The task is to find a crystal with a maximum zone-centre phonon frequency without LO shift of 716.5 cm⁻¹, within 10.0 cm⁻¹. There are 14 crystals of space group Pm to choose from. We calculate them one by one with MACE-MPA-0 in MACE 0.3.16. Each candidate's mean atomic mass is known in advance. It is listed below.

```
candidate    mean atomic mass (u)
AlCu3Ag3Sn                     82
Pt2Ir2SiGe3                   128
Ni8Si7Ge                       46
NiPd4Pt3Si8                    81
HfSi3Ge2N8                     37
Fe2NiPtB4                      51
Fe3CoB4                        34
Ta2W2Si7Ge                     83
Ta4NbMo3C4                     96
NbW2CN2                        83
Sc4GaIn3N8                     44
Hf2NbWO8                       63
BaCaSn2O6                      51
TiNi3Si3Ge                     48
```

For crystals of space group Pm, earlier results link mean atomic mass and maximum zone-centre phonon frequency without LO shift. Where the mean atomic mass is higher, the maximum zone-centre phonon frequency without LO shift is mostly lower. This helps us pick candidates.

The search begins with Ni8Si7Ge, which gives 363.5 cm⁻¹. This is too low. So we pick a crystal with a lower mean atomic mass: Fe3CoB4, with 34 u. It gives 714.8 cm⁻¹. This is the crystal we want. It took two runs to find it.